**The density of InSe (P-6m2) as a function of the strain along [0001] under uniaxial stress**

To determine the strain along [0001] under uniaxial stress at which InSe (P-6m2) attains a density of 5.28 g/cm³, within 0.01 g/cm³, a series of HSE06+D3 calculations was carried out in VASP. Calculations are available only at 0, +0.8, +1.6 and +2.4 %, so the search is confined to these settings.

A first run at 0 % produces 5.35 g/cm³. It is known that stretching a crystal usually lowers its density. As the result so far was too high, the search continued with +1.6 %, yielding 5.28 g/cm³. This is close enough to the target of 5.28 g/cm³, and the search ended after two runs.